The question is which of 14 crystals of space group C222 that contain oxygen has a band gap of 4.0 eV, within 0.2 eV. The band gap is calculated with r2SCAN in VASP 6.6.1, one candidate at a time. All calculations start from structures already relaxed with PBEsol. Each candidate's mean atomic mass is already available and listed here.

| candidate | mean atomic mass (u) |
|---|---|
| Ti2SiO6 | 24 |
| Sn2CO6 | 38 |
| HfTi2WO8 | 49 |
| ZrHfGe2O8 | 45 |
| ZrSi2O6 | 27 |
| Si2SnO6 | 30 |
| Si2CO6 | 18 |
| Hf3VO8 | 60 |
| TiNb3O8 | 38 |
| HfTiV2O8 | 38 |
| Nb3VO8 | 38 |
| SnC2O6 | 27 |
| Zr2HfTaO8 | 56 |
| TiSi3O8 | 22 |

Going by earlier results for crystals of space group C222 that contain oxygen, those with a higher mean atomic mass mostly have a smaller band gap. This guides which one to try.

First up is Sn2CO6, which gives 2.3 eV.

Too low. Moving to a lower mean atomic mass, the next candidate is Si2SnO6 at 30 u, giving 3.9 eV.

This crystal matches 4.0 eV within tolerance, which ends the search.